**Search over share of As replaced by P for a wanted density of Al4SbAs3 (Amm2)**

At which share of As replaced by P would the density of Al4SbAs3 (Amm2) come to 2.856 g/cm³, within 0.040 g/cm³? This was determined by PBE calculations in SIESTA. Calculations could be carried out only at 0, 33.3, 66.7 and 100 %.

The search began at 66.7 %, which gave 3.172 g/cm³. As the value exceeded the target and one run could not show the direction, a second run was made at 100 %. It returned 2.876 g/cm³. The tolerance was met at this point, and the search ended.